At which share of F replaced by H does the mean nearest-neighbour distance of NaF (rock salt) come to 2.3352 Å, within 0.0030 Å? We answer this with PBEsol calculations in Quantum ESPRESSO. Runs are available at 0, 25, 50, 75 and 100 % and at no other setting.

A first calculation at 100 % gives 2.3927 Å. The opening run at the edge of the range returns a value above the target. That leaves settings on one side only, and 50 % comes next, with a result of 2.3402 Å.

Since the last step goes the right way but stops short, we move on to 0 % and get 2.3106 Å. Because 0 % and 50 % give values on either side of the target, we calculate at 25 %, between them. It gives 2.3264 Å. Between 25 % and 50 %, two adjacent settings, the result passes through 2.3352 Å. Neither setting comes within the tolerance, and the search ends here. 50 % lies closest with 2.3402 Å. A straight line through both results meets the target at about 41 %.